## Finding the strain along [111] under uniaxial stress at which MgO (rock salt) reaches a target mean nearest-neighbour distance

We sought the strain along [111] under uniaxial stress at which the mean nearest-neighbour distance of MgO (rock salt) reaches 2.118 Å, within 0.001 Å, using WC calculations in GPAW 26.7.0. Only the settings 0, +0.75, +1.5 and +2.25 % are accessible in the present set of runs.

The first run, at 0 %, gives 2.110 Å.

At this stage the result was too low. It is known that stretching a crystal usually moves its atoms apart, so +1.5 % was chosen next, giving 2.118 Å.

The result agrees with the target of 2.118 Å within the tolerance, so the search stopped here.